Calculations with Stillinger-Weber in LAMMPS were used to find the share of Te replaced by Se at which ZnCd3Te3S (Amm2) attains a bulk modulus of 50.5 GPa, within 0.5 GPa. Runs are restricted to the settings 0, 33.3, 66.7 and 100 %.

The first run, at 66.7 %, gave 57.7 GPa. The result exceeds the target. Since one run cannot indicate the direction, a further run was made at 0 %, which yielded 50.2 GPa. The target of 50.5 GPa was thus met within the tolerance, and no further runs were made. By interpolation between the runs, a value of exactly 50.5 GPa would be reached at about 2.7 %.